Searching among crystals of two elements for a wanted maximum zone-centre phonon frequency without LO shift

My aim was to find a crystal among 10 crystals of two elements with a maximum zone-centre phonon frequency without LO shift of 195 cm⁻¹, allowing a deviation of 8 cm⁻¹. Each candidate was calculated separately with PET-OMAD-S in UPET 0.3.1. The table below lists the mean nearest-neighbour distance of each candidate, taken from earlier calculations.

```
candidate   structure  mean nearest-neighbour distance (Å)
ZrSb        rock salt                               2.8874
ZnPt        NiAs type                               2.5422
AlCl3            R-3c                               2.3361
NaI         rock salt                               3.2047
NbAu2          I4/mmm                               2.8124
In2S3              Cc                               2.4586
Ni3Se2            R32                               2.3381
Ta4B3             R3m                               2.2420
Mg3P       Cu3Au type                               2.9773
SbP3               Pm                               2.3496
```

My choice was guided by a trend in earlier results for crystals of two elements: those with a larger mean nearest-neighbour distance mostly have a lower maximum zone-centre phonon frequency without LO shift. The search started with SbP3, whose maximum zone-centre phonon frequency without LO shift turned out to be 385 cm⁻¹. Since the result was above the target, I moved to a larger mean nearest-neighbour distance and tried NbAu2 (2.8124 Å), which gave 202 cm⁻¹. I took this crystal as the answer, having made two runs.